Calculations with PBE in VASP were made to find at which strain along [0001] under uniaxial stress the volume per atom of Cr2CN (P-6m2) would come to 8.02 Å³, with a tolerance of 0.01 Å³. No settings other than -4.5, -3, -1.5 and 0 % could be used for the runs.

The search began at 0 %, where the value came out at 8.19 Å³.

The value obtained so far was too high. Since stretching a crystal usually gives it more volume, the next run used -3 %, which gave 8.07 Å³.

A straight line through the last two runs reached the target at about -4.3 %. The nearest available setting was -4.5 %, which gave 8.02 Å³.

This result met the target of 8.02 Å³ within the tolerance, which ended the search after three runs.